This search covers 12 crystals of two elements and looks for a bulk modulus of 136.6 GPa within 2.0 GPa, using LDA as implemented in CP2K for one candidate after another.

Earlier calculations give the volume per atom for each candidate, as listed below.

| candidate | structure | volume per atom (Å³) |
|---|---|---|
| SnP2 | P2_1/m | 21.33 |
| La2Se3 | R-3m | 31.32 |
| Ge3Sn5 | P-43m | 28.68 |
| SiGe | Pmm2 | 20.61 |
| SiGe | P-3m1 | 20.60 |
| GaTe | P-6m2 | 29.24 |
| TiAs | rock salt | 16.38 |
| SiGe3 | P-4m2 | 21.19 |
| YBi | rock salt | 29.24 |
| GaSe | rock salt | 19.61 |
| SiSe2 | P3_221 | 23.99 |
| CdTe | wurtzite | 33.57 |

Among crystals of two elements, a larger volume per atom mostly goes with a lower bulk modulus, according to earlier results. This tells us where to look first. We start with GaSe, which gives 75.2 GPa. The result is below the target. We move to a smaller volume per atom and pick TiAs (16.38 Å³), which gives 136.5 GPa. That meets the target of 136.6 GPa within the tolerance, and the search stops here.